### Finding the pressure at which BaTe (rock salt) reaches a target Poisson's ratio

I looked for the pressure that brings the Poisson's ratio of BaTe (rock salt) to 0.281, within 0.002, using PBEsol in Quantum ESPRESSO and trying one setting after another. The settings open to us are 0, 1, 2 and 3 GPa, and no other values can be run.

To begin with I tried 0 GPa, which gave 0.266. With the first run at the very end of the range and its value too low, there was just one direction left to go. 2 GPa came next and gave 0.294. The last two runs, joined by a straight line, point to about 1.1 GPa. I ran the nearest setting available, 1 GPa, which came out at 0.281. Since this lies within the tolerance, the search was complete after three runs.